## Setting biaxial strain in the (0001) plane so that GaGe2SbTe5 (P3m1) has the wanted strain normal to the plane

Question: at which biaxial strain in the (0001) plane does the strain normal to the plane of GaGe2SbTe5 (P3m1) reach -0.922 %, within 0.200 %? Answered with rev-vdW-DF2 calculations in VASP 6.6.1. The available settings are -1.6, -0.8, +0.8 and +1.6 %, and no runs can be made at other values.

Run 1 at -1.6 % yields 1.741 %. The value so far is too high. Since a crystal that is stretched in a plane usually gets thinner across it, the next setting is -0.8 %, which gives 0.900 %.

On a straight line through the last two runs, the target falls at about +0.93 %. The run at +0.8 %, closest to that, gives -0.924 %. That is near enough to -0.922 %, so the search ends after three runs.